### Finding the share of Ag replaced by Li that gives AgBr (rock salt) a chosen Debye temperature

For AgBr (rock salt), we searched for the share of Ag replaced by Li at which the Debye temperature equals 196 K to within 10 K, using PBEsol as implemented in VASP. The setting can take only the values 0, 25, 75 and 100 %, and no other values were available for the calculations.

At 0 %, the first calculation yields 148 K. Because the first run was made at an extreme setting and its value came out too low, the search can move in one direction only. With 25 %, the result is 167 K. A straight line through the last two runs reaches the target at about 63 %. The nearest available setting is 75 %, which gives 226 K. The target of 196 K lies between the results for the neighbouring settings 25 % and 75 %, but neither result is within the tolerance. The closest is 25 %, with 167 K. A straight line between the two results reaches the target at about 50 %.